The task is to find the strain along the line at right angles to a shortest lattice vector under uniaxial stress at which MoO3 (single layer) has an ionisation energy of 8.87 eV, to within 0.01 eV. Calculations with r2SCAN, performed in VASP 6.6.1, provide the answer. All structures were first relaxed with PBE, and the calculations were then performed on them. Runs are available at -1, -0.5, 0, +0.5 and +1 % and at no other settings.

The first run, at +1 %, gives 8.99 eV. An initial value above the target, obtained at the limit of the range, left settings on only one side to try. Next was 0 %: 8.90 eV. According to a straight line through the last two points, the target lies at roughly -0.33 %. At -0.5 %, the nearest available setting, the value is 8.86 eV. This agrees with the target of 8.87 eV within the tolerance, which concludes the search after three runs.